Finding the share of Pt replaced by Pd that gives SrPt2 (cubic Laves) a wanted density

I ask at which share of Pt replaced by Pd the density of SrPt2 (cubic Laves) reaches 12.461 g/cm³, within 0.300 g/cm³, and answer it with PBEsol calculations in GPAW 26.7.0. Calculations can be done at 0, 25, 50, 75 and 100 % and at no other settings.

At 75 % the result is 9.730 g/cm³. Too low. To find the direction I need a second point, and at 25 % I obtain 12.279 g/cm³. That meets the target: at 25 % the value is 12.279 g/cm³, after two runs in all.